Which share of In replaced by Al brings the lattice parameter c of GaInSb2 (P3m1) to 7.29 Å within 0.01 Å? PET-OMAD-S runs in UPET decide it. Choice of setting is restricted to 0, 33.3, 66.7 and 100 %.

At 66.7 % the result is 7.20 Å. Too low. A second run at 100 % shows which way to go. It gives 7.13 Å.

A straight line through the last two runs reaches the target near 24 %. The nearest available setting is 33.3 %, which gives 7.28 Å. The target of 7.29 Å is met within tolerance, so the search stops here.